The question is which of 13 crystals that contain germanium has a maximum atomic spin moment of 1.6 μB, within 0.1 μB. I answer it by calculating the candidates one after another with PBE in CP2K 2026.2. For the structures I used geometries previously relaxed with PBEsol. Earlier calculations already provide the density of states near the Fermi level of each candidate. I list these values here.

```
candidate      structure  DOS within 0.2 eV of the Fermi level (states/eV per atom)
CuGeO3               R-3                                                       1.18
LaCrGe2             Cmcm                                                       0.55
Mn3MoGe4              R3                                                       0.55
Fe3Ge         Cu3Au type                                                       0.69
Co3NiSiGe           P3m1                                                       0.67
Co5Si3Ge2         P4/mmm                                                       0.51
VNi2Pd3SiGe2          Pm                                                       0.83
CoWGe              P-62m                                                       0.96
FeGe              P6/mmm                                                       0.71
PtRuSiGe            P4mm                                                       0.56
Nb3Co3SiGe2        P-62m                                                       0.69
MnFe2CoGe2          P3m1                                                       0.62
V4GeSnC4            Imm2                                                       0.64
```

For crystals that contain germanium, the maximum atomic spin moment is mostly smaller where the density of states near the Fermi level is higher, according to earlier results. This guided my choice.

Starting with CuGeO3, I get 0.0 μB for the maximum atomic spin moment. Since the result is too low, I moved to CoWGe, whose density of states near the Fermi level is lower at 0.96 states/eV per atom. The result is 0.8 μB. Drawing a straight line through the two latest results suggests a density of states near the Fermi level of roughly 0.74 states/eV per atom. The closest remaining crystal is FeGe, at 0.71 states/eV per atom, which yields 1.5 μB. With this result, I have found the crystal I was looking for, after three runs.